Using Stillinger-Weber in LAMMPS, candidates among 10 crystals with the zinc-blende structure are calculated one by one until one has a lattice parameter a within 0.0400 Å of 6.4944 Å. Each candidate's mean atomic mass is listed here:

```json
[
  {"candidate": "HgTe", "mean atomic mass (u)": 164.09},
  {"candidate": "CdSe", "mean atomic mass (u)": 95.69},
  {"candidate": "GaN", "mean atomic mass (u)": 41.87},
  {"candidate": "CdS", "mean atomic mass (u)": 72.23},
  {"candidate": "HgSe", "mean atomic mass (u)": 139.78},
  {"candidate": "CdTe", "mean atomic mass (u)": 120.00},
  {"candidate": "ZnTe", "mean atomic mass (u)": 96.49},
  {"candidate": "ZnS", "mean atomic mass (u)": 48.72},
  {"candidate": "HgS", "mean atomic mass (u)": 116.33},
  {"candidate": "ZnSe", "mean atomic mass (u)": 72.18}
]
```

Among crystals with the zinc-blende structure, a higher mean atomic mass has mostly gone with a larger lattice parameter a in earlier results, so the search uses this as a guide.

1. The search begins with ZnSe, which gives 5.6690 Å.
2. Since the value is too low, the search moves to a higher mean atomic mass. The choice is CdTe (120.00 u), which gives 6.5064 Å.

This is the crystal that was looked for, so the search ends here.